### Matching a required Fermi velocity of SnSbF (P-6m2) through the pressure

Using PBE+D3(BJ) in VASP 6.6.1, we searched for the pressure at which the Fermi velocity of SnSbF (P-6m2) came to 7.38 ×10⁵ m/s, within 0.03 ×10⁵ m/s. We were able to run the calculations at 0, 2, 4 and 8 GPa and at no other settings.

I started at 2 GPa, which gave 7.21 ×10⁵ m/s.

The value was below the target. Since one run could not show the direction, a second run was made at 4 GPa, which gave 7.39 ×10⁵ m/s.

As this was close enough to 7.38 ×10⁵ m/s, the search was finished.